**Screening of films that contain oxygen for a target ionisation energy**

Target: an ionisation energy of 6.652 eV within 0.100 eV, among 11 films that contain oxygen. Each candidate was calculated individually with PBEsol using Quantum ESPRESSO 7.5. The table below lists the band gap of each candidate as known from earlier calculations.

\begin{tabular}{lrrr}
\hline
candidate & crystal structure & film & band gap (eV) \\
\hline
YGa3O6(0001) & – & 9 Å, Y at the surface & 1.47 \\
In2O3(0001) & P3\_121 & 7.4 Å & 0.78 \\
TiO2(001) & Pbcn & 7.3 Å & 2.19 \\
ZrTiO4(110) & C2/m & 7.3 Å & 3.41 \\
Al3Cu2AgO6(100) & C2/m & 12.9 Å & 0.50 \\
TiZnO3(0001) & R-3 & 13.8 Å & 3.12 \\
TiSiN2O(010) & Cc & 11.6 Å & 1.88 \\
NbAlO4(001) & C2/m & 18.5 Å & 3.26 \\
InGaZnO4(11-20) & R3m & 6.6 Å & 1.62 \\
KSbO2(001) & C2/c & 9.2 Å & 1.94 \\
Ti2GeO6(001) & C2 & 5.9 Å & 3.40 \\
\hline
\end{tabular}

The choice of candidates relied on earlier results for films that contain oxygen, in which the ionisation energy is mostly higher where the band gap is larger.

The first candidate is NbAlO4(001), with an ionisation energy of 6.917 eV. This is above the target, so a crystal with a smaller band gap was chosen next: TiO2(001), whose band gap is 2.19 eV. It gives 6.670 eV. The result matches the target of 6.652 eV within the tolerance, so this is the crystal sought.